We search 11 crystals that contain hafnium for one with a maximum zone-centre phonon frequency without LO shift of 695.00 cm⁻¹, give or take 20.00 cm⁻¹, running PET-OMat-S in UPET for one candidate at a time.

For each candidate, the volume per atom is already known from earlier calculations. The table collects these values.

```
candidate   structure  volume per atom (Å³)
Hf5Ta3Si8        Pmm2                 17.14
ZrHfSn2O8        Pmmm                 12.78
Zr2Hf2NbN5       R-3m                 11.73
Hf2NbVO8          I-4                 11.01
ZrHf        CsCl type                 22.48
Hf4NbCrN6       P-3m1                 11.04
Hf2TiNbSi4       Pmmm                 16.56
HfGeO3           Amm2                 14.13
Zr3Hf3N8         R-3m                 13.48
HfTi6C7          R-3m                 10.56
Zr2HfMoO8        Pmm2                 11.12
```

Earlier results for crystals that contain hafnium show that those with a larger volume per atom mostly have a lower maximum zone-centre phonon frequency without LO shift. This guides the choice of candidates.

Zr2HfMoO8 goes first, with a maximum zone-centre phonon frequency without LO shift of 645.53 cm⁻¹.

Since the value is too low, we try HfTi6C7, which has a smaller volume per atom (10.56 Å³). Result: 705.11 cm⁻¹.

This crystal fits 695.00 cm⁻¹, so the search closes after two runs.